## Ba2HfTiO6 (P4/mmm): finding the strain along [001] under uniaxial stress that gives the wanted mean nearest-neighbour distance

Target: a mean nearest-neighbour distance of 2.203 Å for Ba2HfTiO6 (P4/mmm), within 0.001 Å. To get there, the strain along [001] under uniaxial stress is changed and each run is calculated in the chgnet package with CHGNet 0.3.0. Runs can be done only at 0, +1.5, +3 and +4.5 %.

At 0 % the result is 2.196 Å.

So far the value is too low. Known from physics: stretching a crystal usually moves its atoms apart. Next run uses +1.5 % and gives 2.203 Å.

Target reached, and the search ends after two runs.